Using r2SCAN in the unnamed plane-wave code, we will calculate the defect formation energy of 8 zirconium vacancies one by one until we find one at 1.297 eV, allowing a deviation of 0.200 eV. Here is the outward shift of the neighbours of every candidate, taken from earlier calculations:

```json
[
  {"candidate": "ZrHfCN", "crystal structure": "P4/mmm", "defect": "Zr vacancy, cell of 31 atoms", "mean outward shift of neighbours (Å)": 0.079},
  {"candidate": "Zr2TaNb5N5", "crystal structure": "Pmm2", "defect": "Zr vacancy (5-fold site), cell of 25 atoms", "mean outward shift of neighbours (Å)": 0.007},
  {"candidate": "Sr2ZrTiO6", "crystal structure": "I4/m", "defect": "Zr vacancy, cell of 39 atoms", "mean outward shift of neighbours (Å)": 0.033},
  {"candidate": "ZrHfN", "crystal structure": "Pmn2_1", "defect": "Zr vacancy, cell of 23 atoms", "mean outward shift of neighbours (Å)": 0.055},
  {"candidate": "ZrAl3", "crystal structure": "I4/mmm", "defect": "Zr vacancy, cell of 39 atoms", "mean outward shift of neighbours (Å)": -0.062},
  {"candidate": "Zr3CN", "crystal structure": "R3c", "defect": "Zr vacancy, cell of 29 atoms", "mean outward shift of neighbours (Å)": 0.175},
  {"candidate": "Zr2Sb", "crystal structure": "I4/mmm", "defect": "Zr vacancy (8-fold site), cell of 29 atoms", "mean outward shift of neighbours (Å)": -0.122},
  {"candidate": "ZrTa2C3", "crystal structure": "P-3m1", "defect": "Zr vacancy, cell of 23 atoms", "mean outward shift of neighbours (Å)": 0.060}
]
```

What do earlier results for zirconium vacancies tell us? Mostly, a larger outward shift of the neighbours goes together with a higher defect formation energy, and we will let this guide the choice.

1. The first candidate is the Zr vacancy in Sr2ZrTiO6, and its defect formation energy comes out as 16.612 eV.
2. Because the result is too high, we choose the Zr vacancy in Zr2Sb, whose outward shift of the neighbours of −0.122 Å is smaller. Its result is 1.254 eV.

This crystal matches the target, which ends the search after two runs.